We determine the share of S replaced by Se at which the band gap of CaS (rock salt) reaches 3.22 eV to within 0.02 eV, using HSE06@PBE calculations performed with GPAW. All calculations were performed on structures previously relaxed at the PBEsol level. In the present work, only the settings 0, 25, 50, 75 and 100 % were accessible to calculation.

An initial calculation at 75 % yields 3.15 eV. This value is too low, and since a single run does not indicate the direction of change, a second run is made at 100 %. It gives 3.05 eV. The straight line through the preceding two runs meets the target at roughly 57 %. At the nearest available setting, 50 %, the result is 3.23 eV. With this result inside the tolerance, the search is complete after three runs in total.

For reference, the complete sequence of runs is given in the following table.

| share replaced (%) | band gap (eV) |
|---|---|
| 75 | 3.15 |
| 100 | 3.05 |
| 50 | 3.23 |